Using VASP 6.6.1 with PBEsol, we looked for the share of Br replaced by I at which AgBr (rock salt) attains a maximum zone-centre vibration frequency of 110 cm⁻¹, accepting results within 1 cm⁻¹. Runs are available at 0, 25, 50, 75 and 100 % and at no other settings.

The first run, at 0 %, gives 135 cm⁻¹. Because the first run was already at a limit of the range and came out too high, the remaining choices all fall on one side. 25 % was next in line and produced 131 cm⁻¹.

We are closer now but not there yet, so we went on to 75 % and found 116 cm⁻¹. The linear estimate based on the last two runs is about 95 %. Running at 100 %, the nearest setting on offer, gives 109 cm⁻¹. This is close enough to 110 cm⁻¹ to satisfy the tolerance, and the search stops at this point.